I tried to identify which of 12 crystals that contain zinc has a minimum direct gap matching 0.93 eV within 0.06 eV. For this I ran LAK calculations in VASP 6.6.1, one candidate at a time.

For each candidate, the volume per atom is known from earlier calculations, as shown in the following table.

| candidate | structure | volume per atom (Å³) |
|---|---|---|
| MgZnTe2 | R3m | 32.40 |
| ZnTe | P6_422 | 27.54 |
| ZnCd3Se2S2 | P3m1 | 26.85 |
| HfZnP2 | R3m | 23.59 |
| ZnSe | wurtzite | 23.81 |
| ZnO | rock salt | 10.11 |
| Mg3ZnS4 | P4/mmm | 17.45 |
| Mg3ZnSe4 | P4/mmm | 20.50 |
| ZnPb2O3 | C2/m | 20.71 |
| MgZn2SeS2 | P3m1 | 22.23 |
| MgZnO2 | P4/mmm | 9.73 |
| ZnPbS2 | R-3m | 22.00 |

Since earlier results for crystals that contain zinc show that a larger volume per atom mostly means a smaller minimum direct gap, I used the volume per atom to decide where to look next. I began the search with Mg3ZnSe4 and obtained 1.47 eV. Because the result was too high, I looked for a larger volume per atom and chose ZnSe at 23.81 Å³. I got 2.17 eV. The result for ZnSe moved away from the target, against the rule of thumb, so the volume per atom is clearly not all that matters. I continued the search anyway. Because the result was too high, I looked for a larger volume per atom and chose ZnTe at 27.54 Å³. I got 0.96 eV. I took this crystal as the answer, having made three runs.